Calculations with PET-OMat-S in UPET 0.3.1 are used, one candidate at a time, to find which of 14 crystals that contain magnesium has a maximum zone-centre phonon frequency without LO shift of 341 cm⁻¹ to within 20 cm⁻¹. From earlier calculations, the volume per atom is available for every candidate. These values appear in the table that follows.

| candidate | volume per atom (Å³) |
|---|---|
| Mg5Zn3Se7S (R3m) | 25.2 |
| MgHg3SeS3 (R3m) | 26.9 |
| MgO (P4_2/mnm) | 12.8 |
| Mg2VMnO6 (P4/mmm) | 10.8 |
| Mg4P2Se (P4/mmm) | 21.8 |
| Mg5Te2S3 (R3m) | 27.3 |
| Mg5TeS4 (I-4m2) | 25.1 |
| MgZn4Te5 (R3m) | 30.5 |
| BaMgTa2N4 (I-4m2) | 13.7 |
| MgCuSbBr (P4/mmm) | 23.3 |
| Mg3Fe3As4 (P-43m) | 18.5 |
| Mg2ScSe3F (P-6m2) | 18.8 |
| MgCuP (P-62m) | 14.9 |
| MgGeN2 (P3m1) | 12.3 |

The choice of the next candidate draws on earlier results for crystals that contain magnesium: there, a larger volume per atom mostly accompanies a lower maximum zone-centre phonon frequency without LO shift.

The first candidate is Mg4P2Se, with a maximum zone-centre phonon frequency without LO shift of 315 cm⁻¹. Next comes Mg2ScSe3F, chosen for its smaller volume per atom of 18.8 Å³ because the last result was too low, and it yields 337 cm⁻¹. This crystal is therefore the one that was sought.